This section seeks the biaxial strain in the (0001) plane at which BN (wurtzite) attains a band gap of 5.291 eV, to within 0.005 eV, using PBE+D3 as implemented in Quantum ESPRESSO. The geometries were not relaxed anew here, but taken from an earlier relaxation with PBE. Calculations are available only at 0, +0.5, +1 and +1.5 %, so the answer can be given only in terms of these settings.

At +0.5 %, the initial run produces 5.255 eV.

With the value too low and only one point available, it is unclear which way the setting should move, so a further run is made at 0 %, where the result is 5.217 eV.

From a straight line through the last two results, the target should be reached at about +0.97 %, and the run at the nearest available setting, +1 %, yields 5.290 eV.

With this value inside the tolerance, the search is complete, having taken three runs in total.

All of the calculations mentioned in this section are gathered in the following table, which preserves the order in which they were made.

```
strain (%),band gap (eV)
0.5,5.255
0,5.217
1,5.290
```